Choosing the pressure that gives LuIn2Bi2As (P-6m2) a wanted density

We want the pressure at which LuIn2Bi2As (P-6m2) has a density of 7.41 g/cm³, give or take 0.02 g/cm³. To find it we run LDA calculations with VASP 6.6.1. Keep in mind, though, that runs are possible at 0, 0.5, 1 and 1.5 GPa and nowhere in between.

Our opening run at 0 GPa yields 7.16 g/cm³.

The value so far is too low, and since pressure raises the density, the next setting to try is 1 GPa, which gives 7.37 g/cm³.

Since the last step went the right way without reaching the target, 1.5 GPa is next, and it gives 7.47 g/cm³.

No available setting reaches the target. Between 1 GPa and 1.5 GPa, which are neighbours, the results straddle 7.41 g/cm³ without either landing within the tolerance. The closer result belongs to 1 GPa, at 7.37 g/cm³, and if we draw a straight line between the two points, the target falls at about 1.20 GPa.

Here are all of those runs again, listed in the order we did them.

| pressure (GPa) | density (g/cm³) |
|---|---|
| 0 | 7.16 |
| 1 | 7.37 |
| 1.5 | 7.47 |